### ZrRuSi (P-62m): share of Si replaced by V needed for a given lattice parameter c

ZrRuSi (P-62m), lattice parameter c. Want 4.00 Å, within 0.03 Å. Will scan share of Si replaced by V. PET-MAD-S 1.6 calculations in UPET. Settings are limited to 0, 33.3, 66.7 and 100 %. Other values cannot be run.

Initial setting 100 %. Got 4.25 Å.

Too high at the first run, which sat at the edge of the settings. So we can only go one way. The next run uses 33.3 %. Result: 3.82 Å.

From a straight line through the last two results: about 61 %. Nearest setting, 66.7 %, gives 4.01 Å.

The result is within the tolerance. The search is finished after three runs.